Which of 12 crystals of four elements reaches a band gap of 0.84 eV, within 0.20 eV? To answer this, I computed the band gap of one candidate at a time with r2SCAN+rVV10 in VASP 6.6.1. All calculations start from structures that I relaxed previously with LDA.

I list below the mean atomic mass of each candidate, which is known in advance.

```
candidate   structure  mean atomic mass (u)
Sc2Ru2AsP         P-6                 66.32
La2YScO6       P4/mmm                 50.77
La2GaCdAg4       R-3m                111.43
Li2TaNbO6        C2/m                 38.37
AlGa2InSb4       Ima2                 96.04
Hf2Ru2AsP         P-6                110.84
Li2TaSbO6        C2/m                 41.26
LuScAl2O6       I-42m                 36.99
Ga3SbAsP         Imm2                 72.80
Fe3CoNiPd        Amm2                 65.26
NaLiTa2O6          R3                 48.78
AlGa5AsP5          Cm                 50.45
```

Among crystals of four elements, a higher mean atomic mass has in earlier calculations mostly gone together with a smaller band gap, and I relied on this to choose the next candidate.

I started the search with Li2TaNbO6, whose band gap came out as 4.13 eV. With the result too high, I selected AlGa2InSb4, which has a higher mean atomic mass of 96.04 u. It yielded 0.45 eV. With the result too low, I selected Sc2Ru2AsP, which has a lower mean atomic mass of 66.32 u. It yielded 0.00 eV. The calculation for Sc2Ru2AsP departs from the rule of thumb, moving away from the target. Other factors besides the mean atomic mass evidently play a role. I proceeded with the search. Since the result is below the target, the next candidate was AlGa5AsP5, with a lower mean atomic mass of 50.45 u. This gave 0.81 eV. With this result inside the tolerance, I identified this crystal as the one sought.